The effective electron mass is calculated with PBE in CP2K 2026.2 for one candidate at a time, until one of 10 crystals that contain arsenic gives 0.730 mₑ within 0.030 mₑ.

Values of minimum direct gap already calculated for the candidates are collected in the following table.

```
candidate	structure	minimum direct gap (eV)
AlAs	wurtzite	1.7
TaNbAs2O8	Pm	2.2
AlAsO4	I-4	4.2
AsF3	Fm-3m	2.5
Ta2PbAs2O9	I4/mmm	2.0
AlGa4As5	I-4m2	0.4
LiAsSe2	R-3m	1.2
Li2TaAsO6	R3	3.0
ScGaAsN	P3m1	1.3
Al2GaSb2As	Imm2	0.4
```

Among crystals that contain arsenic, a larger minimum direct gap has mostly been found together with a larger effective electron mass in earlier calculations, and the search is guided accordingly. For Ta2PbAs2O9, the first candidate, the effective electron mass comes out as 0.468 mₑ. This is too low, so a crystal with a larger minimum direct gap is taken next: AsF3, with 2.5 eV. It gives 0.439 mₑ. AsF3 does not follow the rule of thumb, as its result moved away from the target. The minimum direct gap thus does not account for everything, and the search is continued. Since the value is too low, Li2TaAsO6 is calculated next for its larger minimum direct gap of 3.0 eV. The result is 0.727 mₑ. This matches 0.730 mₑ within the tolerance, so the search is concluded with this crystal.